## Finding a crystal with a wanted formation energy among crystals of three elements

This search goes through 9 crystals of three elements looking for a formation energy of -0.37 eV/atom within 0.07 eV/atom. The formation energy of each candidate comes from a separate PBEsol calculation in GPAW 26.7.0. The following table gives the mean atomic mass of each candidate, known before the search starts.

```
candidate  structure  mean atomic mass (u)
VSiGe           I4mm                 50.55
LiLaAg2       P4/mmm                 90.40
Pb6Te5Se        P2/m                163.35
NaIF2           R-3m                 46.97
SnSiO4          Fmmm                 35.13
Ga4CuAu       Pmn2_1                 89.90
Al2SbP          P3m1                 51.67
Li7VAs4         C2/c                 33.27
Sr4Cl5F3       P-43m                 48.73
```

In earlier results for crystals of three elements, the formation energy was mostly higher where the mean atomic mass was higher. We use that to pick the next candidate.

We start with Sr4Cl5F3, which gives -2.92 eV/atom. Too low, so we pick a candidate with a higher mean atomic mass. Pb6Te5Se has 163.35 u and gives -0.39 eV/atom. Since the value is within the tolerance, this is the crystal the search was meant to find.